Calculations in VASP with PBEsol are used here. They should find the biaxial strain in the (110) plane at which Sr2RuS2O2 (I4/mmm) reaches a density of 5.135 g/cm³, within 0.010 g/cm³. Each run must use one of the listed settings. These are -1.5, -0.75, 0, +0.75 and +1.5 %.

We start at 0 %. The result is 5.196 g/cm³. Our value is too high. Because stretching a crystal usually lowers its density, the search moves toward +1.5 %. That run gives 5.067 g/cm³.

Draw a straight line through the last two results. It hits the target at about +0.71 %. We run the nearest setting, +0.75 %, and get 5.131 g/cm³. This is within the tolerance. The search ends.